The task is to identify which of 9 crystals of space group P-3m1 has a minimum direct gap of 1.13 eV within 0.06 eV. Candidates are calculated one after another with PBE+D3(BJ), using ABINIT 10.8.3. The candidates are listed below together with their mean atomic masses, which are known in advance.

```
candidate	mean atomic mass (u)
Ga2SeS	63
MgB2Cl8	30
In2SeS	85
MgB2I8	96
Sn5Se2S8	67
MgAl2SiO6	20
SnSeS	77
MgB2Br8	62
Al2SeS	41
```

In earlier results for crystals of space group P-3m1, the mean atomic mass and the minimum direct gap mostly change in opposite directions. This relation, limited to crystals of space group P-3m1, served as a guide in the search.

The calculation for Sn5Se2S8, chosen as the first candidate, gives 1.22 eV.

Since the value is too high, the search moves to a higher mean atomic mass. For SnSeS, with 77 u, 1.14 eV is obtained.

This is within the tolerance of the target, 1.13 eV, and this crystal is therefore identified as the one sought. The search ended after two runs.